Here the target is a formation energy of −2.561 eV/atom, within 0.100 eV/atom. There are 14 crystals of space group Pmm2 to choose from. We work through them one at a time with LDA in GPAW. Below is the mean nearest-neighbour distance for each candidate. These values come from earlier calculations.

| candidate | mean nearest-neighbour distance (Å) |
|---|---|
| Cu3Ag3Pb2 | 2.66 |
| SiGe7 | 2.41 |
| ZrTiSiGe | 2.60 |
| TaNbCN | 2.20 |
| Cu3Ag3Sb2 | 2.66 |
| ZnCdTeSe | 2.53 |
| TiAgIrMo | 2.71 |
| AlGaIn2Sb4 | 2.67 |
| TaAgIrMo | 2.75 |
| TiTaW2Si4 | 2.55 |
| Mg2TiSnO6 | 1.91 |
| Ge7Sn | 2.46 |
| Hf3TiO8 | 2.00 |
| In6As4PN | 2.42 |

Earlier work on crystals of space group Pmm2 helps here. In those crystals, the formation energy mostly rises as the mean nearest-neighbour distance rises. So we pick candidates accordingly. First up is TiAgIrMo, with a result of −0.099 eV/atom. The result is above the target. We move to TaNbCN, with a smaller mean nearest-neighbour distance of 2.20 Å. Its result is −0.942 eV/atom. That is too high. So we pick a crystal with a smaller mean nearest-neighbour distance: Mg2TiSnO6, whose mean nearest-neighbour distance is 1.91 Å. It gives −2.542 eV/atom. That is the crystal we wanted. It took three runs.